The maximum zone-centre phonon frequency without LO shift of SiC3 (P-4m2) as a function of biaxial strain in the (001) plane

For SiC3 (P-4m2) I wanted the biaxial strain in the (001) plane at which the maximum zone-centre phonon frequency without LO shift reaches 1037.9 cm⁻¹, within 2.0 cm⁻¹. I searched for it with PBEsol calculations in Quantum ESPRESSO. Runs can be done at -2, -1, 0, +1 and +2 % and at no other setting.

I began with a run at 0 % and got 1054.7 cm⁻¹.
The result lies above the target, but one run says nothing about the direction, so I added a run at −2 %. That gave 1080.1 cm⁻¹.
The last two runs put the target at about +1.3 % on a straight line. At +1 %, the nearest available setting, I got 1042.4 cm⁻¹.
Closer, but not yet there. Going further, to +2 %, gave 1030.3 cm⁻¹.
No setting met the tolerance. The target of 1037.9 cm⁻¹ lies between the results for +1 % and +2 %, which are neighbouring settings, but neither result is close enough. The closer of the two is +1 %, at 1042.4 cm⁻¹. A straight line between the two results reaches the target at about +1.4 %.